The aim was to identify which of 9 crystals of space group Pmm2 that contain platinum had a net spin moment per atom of 0.90 μB within 0.02 μB. Candidates were calculated one after the other with PBE in Quantum ESPRESSO.

The density of states near the Fermi level of each candidate, known from earlier calculations, is listed below.

```
candidate    DOS within 0.2 eV of the Fermi level (states/eV per atom)
Fe2Ni3Pd2Pt                                                        0.8
Fe2Ni2PdPt3                                                        0.8
MnCoPdPt                                                           0.8
MnCoPd3Pt3                                                         1.2
CoNiPt2                                                            1.2
Co2Ni2PdPt3                                                        1.4
FeNi6Pt                                                            1.3
Fe2Co2Ni3Pt                                                        0.7
Ni2PdPt                                                            1.8
```

Among crystals of space group Pmm2 that contain platinum, a higher density of states near the Fermi level had mostly gone with a smaller net spin moment per atom in earlier results, and this was used to select the next candidate.

1. The calculation for Ni2PdPt, the first candidate, yielded 0.58 μB.
2. To raise the result, we selected FeNi6Pt, whose density of states near the Fermi level of 1.3 states/eV per atom was lower, and obtained 0.91 μB.

This value fell within the tolerance, so the crystal was accepted and the search was concluded.